A search among films that contain yttrium for a given surface energy

Which of 13 films that contain yttrium has a surface energy of 1.135 J/m², to within 0.040 J/m²? To answer this, candidates are calculated one after another with PET-OMat-S, using UPET 0.3.1.

The table below records the mean nearest-neighbour distance of the candidates, taken from earlier calculations.

```
candidate       crystal structure    film  mean nearest-neighbour distance (Å)
YCu(110)                CsCl type  14.5 Å                                 2.85
YTaC2(11-20)                 R-3m   9.7 Å                                 2.18
YAlO3(11-20)                 R-3c   5.3 Å                                 1.93
YFeNiSi2(100)               I-4m2   3.8 Å                                 2.38
Y3In2N5(11-20)               R-3m   6.9 Å                                 2.22
YCo2Ge2(100)               I4/mmm   3.9 Å                                 2.41
YBi(001)                rock salt  18.7 Å                                 3.13
YScO3(100)                   Pnma  11.5 Å                                 2.09
YNiSi3(100)                  Cmmm   7.8 Å                                 2.42
YAgPb(10-10)                P-62m  13.1 Å                                 3.00
YCd2(11-20)                P6/mmm   5.0 Å                                 3.14
YAuGe(11-20)               P6_3mc   8.8 Å                                 2.70
Y2Ni2Ge(100)                 Immm   6.1 Å                                 2.58
```

The choice among the candidates draws on earlier results for films that contain yttrium, in which those with a larger mean nearest-neighbour distance mostly have a lower surface energy. The search started from YCo2Ge2(100), for which the calculated surface energy is 1.483 J/m². The last result is too high, so a crystal with a larger mean nearest-neighbour distance was taken next: YAuGe(11-20), with a mean nearest-neighbour distance of 2.70 Å. It gave 1.162 J/m². As this agrees with the target of 1.135 J/m², the crystal in question is the one sought, found after two runs.